Which of these 8 crystals that contain vanadium has a minimum direct gap of 0.991 eV, within 0.040 eV? I calculate the minimum direct gap one candidate at a time, with PBEsol in FLEUR MaX-R8.1. I relaxed all crystal structures with r2SCAN before these calculations. Each candidate with its known mean atomic mass:

\begin{tabular}{lr}
\hline
candidate & mean atomic mass (u) \\
\hline
VFeBi (half-Heusler) & 105.3 \\
VCu3SeS3 (R3m) & 52.1 \\
V2MoO8 (Cmm2) & 29.6 \\
VFeP (half-Heusler) & 45.9 \\
VInO4 (Cmmm) & 38.3 \\
Li2NbVO6 (Fm-3m) & 25.4 \\
VGaO4 (Cmmm) & 30.8 \\
VAlO4 (Cmmm) & 23.7 \\
\hline
\end{tabular}

I rely on a trend seen in earlier results for crystals that contain vanadium: a higher mean atomic mass usually means a larger minimum direct gap.

First candidate: Li2NbVO6. Result: 0.574 eV. Too low a result was obtained, and the next candidate, VCu3SeS3, was picked for its higher mean atomic mass of 52.1 u. Its result is 1.311 eV. Linear estimate: the target lies near a mean atomic mass of 40.5 u. The closest remaining candidate is VInO4 (38.3 u), which gives 0.608 eV. A linear estimate gives a mean atomic mass of about 45.8 u. Among the remaining candidates, VFeP is closest with 45.9 u. It gives 0.978 eV. This is the crystal I was looking for.